This entry searches 10 crystals with the antifluorite structure for one whose band gap is 3.9 eV to within 0.1 eV. Candidates are calculated one after another with r2SCAN, using VASP. Atomic positions and cells were taken from a prior relaxation with PBEsol. Already known for all of them, the mean atomic mass is shown in the following table.

```json
[
  {"candidate": "Na2S", "mean atomic mass (u)": 26.01},
  {"candidate": "Li2S", "mean atomic mass (u)": 15.31},
  {"candidate": "Na2Te", "mean atomic mass (u)": 57.86},
  {"candidate": "Ga2Au", "mean atomic mass (u)": 112.14},
  {"candidate": "Ti2Co", "mean atomic mass (u)": 51.56},
  {"candidate": "Li2Te", "mean atomic mass (u)": 47.16},
  {"candidate": "Na2O", "mean atomic mass (u)": 20.66},
  {"candidate": "In2Au", "mean atomic mass (u)": 142.20},
  {"candidate": "Mg2Pb", "mean atomic mass (u)": 85.27},
  {"candidate": "Na2Se", "mean atomic mass (u)": 41.65}
]
```

The choice is guided by earlier results for crystals with the antifluorite structure, in which the band gap mostly falls as the mean atomic mass rises.

The first candidate is In2Au, with a calculated band gap of 0.0 eV. The value is too low, which points to a lower mean atomic mass. The next choice, Na2Se at 41.65 u, yields 2.7 eV. As the result is too low, the search moves to a lower mean atomic mass and takes Na2O (20.66 u), which comes out at 2.6 eV. For Na2O the result departed from the target against expectation, showing that the mean atomic mass is only part of the picture. The search carries on from here. Since the result lies below the target, the next candidate should have a lower mean atomic mass. The crystal Li2S, with 15.31 u, gives 3.9 eV. With this the result falls inside the tolerance, which identifies the crystal that was looked for.